I tried to determine the pressure at which Ga2TeSe (P-6m2) reaches a maximum zone-centre phonon frequency without LO shift of 317.6 cm⁻¹, allowing a deviation of 1.0 cm⁻¹. All runs were done with r2SCAN+D3(BJ) in the unnamed code. The settings available to me were 0, 1, 2, 3 and 4 GPa, and no others.

I started at 0 GPa and got 299.2 cm⁻¹. The starting setting was already at the limit of the range, and the value was too low, so only one direction was left to search. The run with 2 GPa gave 309.1 cm⁻¹. I drew a straight line through my last two results, which crosses the target near 3.7 GPa. The nearest setting available was 4 GPa, giving 318.2 cm⁻¹. Since this lies within the tolerance, I took it as the final result and stopped.